For CuCl (wurtzite), the mean nearest-neighbour distance is to be brought to 2.304 Å, within 0.004 Å, by choosing the biaxial strain in the (0001) plane. Calculations with PBEsol in VASP at different settings settle the question. Here the available settings are -3, -1.5, 0, +1.5 and +3 %, and results exist for no others.

At +3 %, the first run gives a value of 2.315 Å. We know that stretching a crystal usually moves its atoms apart. With the value so far too high, this tells us to continue with +1.5 %, and that run yields 2.297 Å. No available setting meets the tolerance. The settings +1.5 % and +3 % are neighbours and their results bracket 2.304 Å, but both miss it by too much. The best we can offer is +1.5 %, which gives 2.297 Å, while linear interpolation between the two places the target at roughly +2.1 %.